## Screening crystals that contain molybdenum by density of states near the Fermi level

There are 10 crystals that contain molybdenum to choose from. We want one with a density of states near the Fermi level of 1.064 states/eV per atom, give or take 0.030 states/eV per atom. We calculate one candidate at a time with LDA in Quantum ESPRESSO. The structures used here come from an earlier relaxation with PBEsol. We already know the mean atomic mass for all candidates. The table shows these values.

```
candidate  structure  mean atomic mass (u)
TaW2Mo          Cmm2                 161.1
Re3Mo           Pmm2                 163.6
HfMo2N3         Immm                  68.7
TiNbMo2N4         Cm                  48.6
Re3Mo       P6_3/mmc                 163.6
MoSbN         P4/nmm                  77.2
MoN        NiAs type                  55.0
W3Mo4            R3m                 133.6
Ru6WMo         P-6m2                 110.8
HfTaW2Mo2       Imm2                 153.2
```

Among crystals that contain molybdenum, a higher mean atomic mass mostly goes with a higher density of states near the Fermi level. This is known from earlier results. It guided my choice.

The first candidate is MoN. Its density of states near the Fermi level comes out as 0.465 states/eV per atom.

The result is below the target. The next candidate should have a higher mean atomic mass. We choose TaW2Mo, at 161.1 u. It gives 0.391 states/eV per atom.

The result for TaW2Mo moved away from the target. This goes against the rule of thumb. So mean atomic mass is not all that counts. We continue the search. Since the result is too low, we look for a higher mean atomic mass. Re3Mo (Pmm2) has 163.6 u. Its result is 1.045 states/eV per atom.

The value is close enough to 1.064 states/eV per atom. This crystal is the answer.